Which biaxial strain in the (0001) plane brings the strain normal to the plane of SiGe2Sn (P3m1) to -0.31 %? We accept results within 0.07 %. Each run is done with GPAW at the PBE level. Only the settings -2, -1, +1 and +2 % are available for runs.

The first run, at -1 %, gives 0.37 %. The search stands at a value that is too high. It is known that a crystal that is stretched in a plane usually gets thinner across it. Following that, the next setting is +2 %. It gives -0.60 %. A straight line through the last two runs reaches the target at about +1.1 %. The nearest available setting is +1 %, which gives -0.32 %. This matches -0.31 % within the tolerance. No further runs are needed.